# Screening crystals of space group C222 by volume per atom

This search runs through 13 crystals of space group C222, one calculation at a time, until one has a volume per atom of 15.20 Å³, within 0.50 Å³. All calculations use PBE in Quantum ESPRESSO. Each candidate comes with a known mean atomic mass, as listed here.

| candidate | mean atomic mass (u) |
|---|---|
| ZrTi3Se8 | 72.22 |
| HfTa2Si6 | 78.77 |
| In8CuAu | 117.91 |
| ZrHfTi2O8 | 41.12 |
| Si2GeO6 | 24.98 |
| Si2CO6 | 18.24 |
| Ga2In4As4PN | 78.62 |
| HfTi3O8 | 37.51 |
| Ge2SnO6 | 40.00 |
| ZrTi3S8 | 40.94 |
| GeC2O6 | 21.41 |
| TiSn2O6 | 42.36 |
| Zr2GeO6 | 39.01 |

In earlier results for crystals of space group C222, the mean atomic mass and the volume per atom have mostly risen together, so that a higher mean atomic mass meant a larger volume per atom. The search follows this trend.

The first candidate is GeC2O6, whose volume per atom comes out at 10.75 Å³.

The result is below the target. Turning to a crystal with a higher mean atomic mass, we pick TiSn2O6 (42.36 u) and get 22.33 Å³.

A linear estimate from the two latest results suggests a mean atomic mass of roughly 29.46 u. Among those not yet tried, Si2GeO6 is nearest, with 24.98 u. Its result is 14.85 Å³.

The value now falls within the accepted range around the target, so this is the crystal the search was after.